**Selection of films that contain sulfur by electron affinity**

This entry searches 13 films that contain sulfur for an electron affinity of 3.987 eV, allowing a deviation of 0.080 eV. Each candidate is calculated separately with HSE06@PBE in GPAW. Structural relaxation preceded these calculations and was carried out with PBE. Listed below is the band gap of each candidate, as found in earlier calculations.

```
candidate,crystal structure,film,band gap (eV)
Mg3Te2S(10-10),–,"12 Å, S at the surface",3.101
Ga2CS(11-20),R3m,5.3 Å,1.273
SrLiSbS3(010),P2_1/c,12.4 Å,1.979
Ga2S3(11-20),R-3c,9.3 Å,1.478
Li3PS4(100),I-42m,11.2 Å,3.290
Cd3TeSeS(100),Imm2,6.6 Å,1.899
In2S3(10-11),R-3c,8.2 Å,2.185
Zn3Se2S(11-20),P3m1,6.0 Å,3.052
MgS(001),–,"10 Å, Mg at the surface",3.961
Cd3SeS2(11-20),P3m1,6.4 Å,2.458
Zn2CdS3(100),I-4m2,7.9 Å,2.966
Zn4CdSe4S(100),Imm2,4.1 Å,3.256
Zn2CdSe2S(010),Cm,8.1 Å,2.673
```

Among films that contain sulfur, a larger band gap has generally gone together with a smaller electron affinity in earlier results, and the search makes use of this. Ga2CS(11-20) is calculated first and gives 4.168 eV. The value lies above the target. The search therefore turns to Ga2S3(11-20), whose band gap of 1.478 eV is larger, and obtains 5.451 eV. The calculation for Ga2S3(11-20) does not follow the rule of thumb, as the result moves away from the target. Other factors besides the band gap are evidently involved, and further candidates are considered. Since the value is too high, Zn2CdS3(100) is calculated next, its band gap (2.966 eV) being larger. The result is 3.742 eV. A straight line through the last two results places the target at a band gap of about 2.753 eV. Of the remaining candidates, Zn2CdSe2S(010) comes nearest (2.673 eV), and it gives 3.817 eV. A straight line through the preceding two results points to a band gap of about 2.009 eV. The candidate nearest this value is SrLiSbS3(010) (1.979 eV), for which 3.578 eV is obtained. The outcome for SrLiSbS3(010) departs from what the band gap would suggest, moving away from the target. With this in mind, the search is continued. As the result falls short of the target, the next candidate should have a smaller band gap. Cd3TeSeS(100), with 1.899 eV, gives 3.968 eV. This crystal therefore meets the requirement, and the search ends.